Which of 13 crystals of three elements has an effective hole mass of 1.50 mₑ, within 0.06 mₑ? The effective hole mass is calculated with SCAN in GPAW, one candidate at a time. The crystal structures had been relaxed with PBEsol before these calculations. Earlier calculations give the minimum direct gap of each candidate. The table lists these values.

| candidate | minimum direct gap (eV) |
|---|---|
| MgSb2O6 (P4_2/mnm) | 1.9 |
| TiSiO4 (Cmmm) | 1.5 |
| SnSiO4 (Cmmm) | 2.9 |
| ScGaN2 (P3m1) | 2.7 |
| Al4GaP5 (Imm2) | 2.0 |
| In2BP3 (I-4m2) | 0.6 |
| Ga3AlAs4 (I-42m) | 1.1 |
| LuNbO4 (P-4m2) | 2.4 |
| Al3AsP2 (I-4m2) | 2.2 |
| InB3P4 (I-42m) | 0.8 |
| Ga2HgS4 (I-4) | 2.1 |
| GaBP2 (P3m1) | 1.4 |
| TiSiC2 (R3m) | 1.7 |

In earlier results for crystals of three elements, the minimum direct gap and the effective hole mass mostly rise together. A larger minimum direct gap thus points to a larger effective hole mass. This guides the choice.

First comes GaBP2. Its result is 0.32 mₑ.

The result is too low. We turn to a larger minimum direct gap and choose LuNbO4 (2.4 eV). It yields 1.50 mₑ.

The crystal matches the target within the tolerance. The search ends.